# Ti (fcc): Fermi velocity against pressure

For Ti (fcc), the Fermi velocity is to be brought to 3.68 ×10⁵ m/s within 0.02 ×10⁵ m/s by choosing the pressure. Runs use r2SCAN in the unnamed code. No setting other than 0, 4, 8 and 12 GPa can be run.

The search begins at 12 GPa, which gives 3.96 ×10⁵ m/s. The first run used the setting at one end of the range, and its value was too high. Only settings on one side remain, so 8 GPa is next. It gives 3.82 ×10⁵ m/s. A straight line through the two latest points meets the target at roughly 4.0 GPa. Next is 4 GPa, the nearest available, giving 3.67 ×10⁵ m/s. The result is within the tolerance. The search is complete after three runs.